## Dependence of the volume per atom of HfSiC2 (P6_3mc) on the biaxial strain in the (0001) plane

The aim is to find the biaxial strain in the (0001) plane at which the volume per atom of HfSiC2 (P6_3mc) reaches 13.561 Å³, within 0.020 Å³. Calculations with PBE in VASP 6.6.1 are used to answer this. Calculations are available only at the settings -0.8, 0, +0.8 and +1.6 %.

Starting at 0 %, the calculation produces 13.252 Å³. It is established that stretching a crystal usually gives it more volume. Since the value so far is too low, the search moved to +1.6 %, where the calculation gave 13.565 Å³. Since this value is within the tolerance of the target value, no further runs are needed.